## Finding a crystal with a chosen minimum optical phonon frequency among crystals with the Heusler structure

Among 11 crystals with the Heusler structure, one with a minimum optical phonon frequency of 175 cm⁻¹ is wanted, to within 4 cm⁻¹. The minimum optical phonon frequency is obtained for each candidate in turn with r2SCAN, using the unnamed code. Earlier calculations provide the volume per atom of every candidate, as listed in the following table.

```
candidate,volume per atom (Å³)
Ac2ZnSn,32.40
AlGaRu2,13.36
ZnNi2Ge,11.80
MnAlCu2,12.90
LiCo2Ge,10.63
NbNiMo2,14.96
LiTa2Mo,16.23
Al2CoAu,13.61
LaTiPt2,20.52
AlGaNi2,11.80
Al2CoCu,12.05
```

In earlier results for crystals with the Heusler structure, a lower minimum optical phonon frequency was mostly found where the volume per atom was larger. This relation, limited to crystals with the Heusler structure, is used to select candidates.

For LiTa2Mo, the first candidate, the minimum optical phonon frequency comes out at 107 cm⁻¹. The result is below the target, which points to a crystal with a smaller volume per atom. LiCo2Ge, whose volume per atom is 10.63 Å³, gives 242 cm⁻¹. A straight line through the last two results puts the target at a volume per atom of about 13.41 Å³. Of the candidates left, AlGaRu2 comes closest (13.36 Å³), and it gives 178 cm⁻¹. Being within the tolerance, this crystal satisfies the search, and no further candidates are examined.